Screening crystals of three elements for a set volume per atom

Among 13 crystals of three elements, we are looking for one whose volume per atom is 9.32 Å³, to within 0.80 Å³. Each candidate is calculated in turn with PET-OMAD-S in UPET 0.3.1. The table below lists the mean atomic mass of each candidate, which is already known.

| candidate | mean atomic mass (u) |
|---|---|
| KAuTe (P6_3/mmc) | 121 |
| MgGeN2 (R-3m) | 31 |
| Zn4Te3S (Cc) | 85 |
| TiCo6Ge6 (P6/mmm) | 64 |
| TiNbIr6 (P-6m2) | 162 |
| CoNi3Si4 (R3) | 43 |
| Li2MgCd (F-43m) | 38 |
| Pb4Te3Se (Pm-3m) | 161 |
| CdPb3Te4 (Imma) | 156 |
| Ti2IN (P-6m2) | 59 |
| HfTa3Si4 (Pmmn) | 104 |
| MgZn2O3 (P6_3mc) | 34 |
| Na5I2Cl3 (C2/m) | 48 |

Earlier results show that, for crystals of three elements, the volume per atom is mostly larger where the mean atomic mass is higher. This is the rule we use to pick candidates.

The first candidate is CoNi3Si4, and its volume per atom comes out at 10.96 Å³. The result is above the target. We therefore move to a lower mean atomic mass and try MgZn2O3 (34 u), which gives 11.85 Å³. With MgZn2O3 we ended up further from the target, contrary to the rule of thumb. Clearly mean atomic mass does not decide everything, and we continue. We are too high, which points to a crystal with a lower mean atomic mass. With 31 u, MgGeN2 fits, and it gives 9.46 Å³. With that, this crystal meets the target of 9.32 Å³, and no further candidates need checking.